# Films with (11-20) faces with a prescribed ionisation energy

Calculations with r2SCAN in GPAW, one candidate at a time, are to find which of 11 films with (11-20) faces has an ionisation energy of 6.3 eV within 0.1 eV.

The band gap of each candidate, known from earlier calculations, is listed below.

| candidate | crystal structure | film | band gap (eV) |
|---|---|---|---|
| MgZnTe2(11-20) | P3m1 | 6.6 Å | 2.7 |
| In2SbAs(11-20) | R3m | 4.5 Å | 1.6 |
| BaCd2P2(11-20) | P-3m1 | 4.5 Å | 1.4 |
| ZnHgS2(11-20) | R3m | 5.9 Å | 1.9 |
| Ga3AlAs4(11-20) | P3m1 | 6.0 Å | 1.2 |
| CsClO3(11-20) | R3m | 12.7 Å | 5.8 |
| Cd2TeS(11-20) | R3m | 8.7 Å | 1.8 |
| Zn3SeS2(11-20) | P3m1 | 3.9 Å | 3.2 |
| HgCdTe2(11-20) | P3m1 | 4.6 Å | 2.2 |
| Zn2TeS(11-20) | R3m | 6.1 Å | 2.2 |
| MgCd2Te2Se(11-20) | P3m1 | 4.5 Å | 2.7 |

The choice is guided by earlier results for films with (11-20) faces, in which the ionisation energy is mostly higher where the band gap is larger.

The search starts with MgZnTe2(11-20), which gives 5.8 eV.

This result is too low, so a crystal with a larger band gap is taken next: Zn3SeS2(11-20), with a band gap of 3.2 eV. It gives 6.2 eV.

This crystal matches the target, and the search ends here.